Screening crystals of space group P6_3/mmc by maximum zone-centre phonon frequency without LO shift

This search goes through 13 crystals of space group P6_3/mmc to find one with a maximum zone-centre phonon frequency without LO shift of 476 cm⁻¹, within 10 cm⁻¹. Candidates are calculated one by one with PBE, using GPAW.

The following table gives the volume per atom of the candidates, taken from earlier calculations.

```
candidate,volume per atom (Å³)
ScInSe3,27.33
TaGe,22.30
BaZrSe3,29.08
ScInS3,23.51
GaMo2,15.41
Li9Ge4,15.87
TiGe,21.67
RbF,28.52
NaAuTe,27.79
KNbSe2,23.15
Li3P,14.80
NbC,13.15
AlInS3,21.10
```

To decide which candidate to try, we use what is known about crystals of space group P6_3/mmc. Earlier results show that those with a larger volume per atom mostly have a lower maximum zone-centre phonon frequency without LO shift.

We start with GaMo2, which gives 273 cm⁻¹. To raise the result, we choose a smaller volume per atom. The candidate NbC (13.15 Å³) gives 668 cm⁻¹. From the last two results, a straight line points to a volume per atom near 14.25 Å³. Li3P is nearest among those left, with 14.80 Å³, and gives 483 cm⁻¹. The result for Li3P, 483 cm⁻¹, meets the target. In total, three runs were made.